Finding a crystal with a chosen minimum direct gap among crystals that contain niobium

This search looks among 9 crystals that contain niobium for one whose minimum direct gap is 2.193 eV within 0.040 eV, calculating candidates one by one with revTPSS in VASP 6.6.1.

The candidates and their mean nearest-neighbour distances, known from earlier calculations, are listed below.

| candidate | structure | mean nearest-neighbour distance (Å) |
|---|---|---|
| Rb3NbO8 | I-42m | 1.8934 |
| Li2NbBiO6 | Fm-3m | 2.1728 |
| Sr2NbAlO6 | Fm-3m | 2.0941 |
| Cs3NbO8 | I-42m | 1.9279 |
| NbAlPb2O6 | Fm-3m | 2.0978 |
| K3NbO8 | I-42m | 1.8619 |
| NbTl3Se4 | I-43m | 2.7183 |
| ScNbO4 | P-4m2 | 2.0242 |
| Sr2NbAlO6 | I4/m | 2.0886 |

Among crystals that contain niobium, a larger mean nearest-neighbour distance has mostly gone with a smaller minimum direct gap in earlier results, which helped direct the search.

For the first candidate, Cs3NbO8, the calculation gives 3.017 eV.

The value exceeds the target, so the next candidate has a larger mean nearest-neighbour distance. This is Li2NbBiO6, with 2.1728 Å, and it gives 0.957 eV.

A linear estimate from the last two results places the target near a mean nearest-neighbour distance of 2.0259 Å, so we take ScNbO4, the closest remaining candidate at 2.0242 Å, which yields 2.195 eV.

Its value matches the target of 2.193 eV within the tolerance, so this crystal is the one the search was looking for.